Which of the films that contain selenium has the wanted ionisation energy

The candidates are 10 films that contain selenium. The goal is an ionisation energy of 2.878 eV, within 0.040 eV. We calculate the ionisation energy of one candidate after another, with PBE+D3(BJ) in CP2K 2026.2.

We already have the mean nearest-neighbour distance of each candidate from earlier calculations. They are listed below.

| candidate | crystal structure | film | mean nearest-neighbour distance (Å) |
|---|---|---|---|
| CdSe(10-10) | wurtzite | 11.2 Å | 2.62 |
| Hg2TeSe(110) | Pmc2_1 | 11.6 Å | 2.69 |
| AlAgSeS(010) | Cc | 12.5 Å | 2.36 |
| RbLuSe2(11-20) | R-3m | 4.2 Å | 2.90 |
| BiSb3Te4Se2(010) | Cm | 4.2 Å | 2.74 |
| Ga2Se3(010) | Cc | 5.8 Å | 2.38 |
| Rb2Se(111) | antifluorite | 4.6 Å | 3.50 |
| LaBiSe2O(100) | P4/nmm | 8.2 Å | 2.54 |
| ZnCdSeS(11-20) | R3m | 6.1 Å | 2.38 |
| ZnCdTeSe(110) | – | 9 Å, Se at the surface | 2.55 |

We choose by mean nearest-neighbour distance. For films that contain selenium, a larger mean nearest-neighbour distance has mostly gone with a lower ionisation energy.

CdSe(10-10) is calculated first. Its ionisation energy is 5.659 eV. Too high. Next is Rb2Se(111), whose mean nearest-neighbour distance is larger (3.50 Å). The result is 2.865 eV. This crystal matches the target. The search ends.